### Screening crystals that contain niobium for a chosen density

Which of 12 crystals that contain niobium has a density of 10.9 g/cm³, within 0.3 g/cm³? To answer this, the density was calculated one candidate at a time using PBEsol in GPAW. For each candidate, the mean atomic mass is already known, as shown in the table below.

```
candidate  structure  mean atomic mass (u)
LaNbO4        Pmn2_1                  49.3
NbAl12          Im-3                  32.1
TaNbAl2O8         Cm                  38.0
HfNb2N3        P-3m1                  67.7
Ta2NbPN2          Pm                  85.6
Ta2NbW3C5         P1                  96.9
Nb3Al3C4        P3m1                  40.8
TaNb4C2N3      P-6m2                  61.9
Zr2TiNbO8       Pmmm                  37.6
Ta2NbMoP4       Pmm2                  84.3
NaSr2NbS6      Fm-3m                  48.3
ScNbO4        Pmn2_1                  33.6
```

Since earlier results for crystals that contain niobium show that a higher mean atomic mass generally comes with a higher density, this was used as a guide in the search.

I started with HfNb2N3, and its density comes out as 10.4 g/cm³. As this is too low, a crystal with a higher mean atomic mass was needed, so Ta2NbMoP4 (mean atomic mass of 84.3 u) came next and gave 9.2 g/cm³. This does not fit the rule of thumb, since the result for Ta2NbMoP4 is further from the target, which means that more than the mean atomic mass is involved, and the search continues. Since the result is too low, I chose a crystal with a higher mean atomic mass next, namely Ta2NbW3C5 (96.9 u), and it gives 14.1 g/cm³. According to a straight line through the last two results, a mean atomic mass of about 88.7 u should meet the target. The closest of the remaining crystals is Ta2NbPN2, with 85.6 u, which gives 10.8 g/cm³. Since this result lies within the tolerance, this crystal is the one being looked for, and the search was complete after four runs.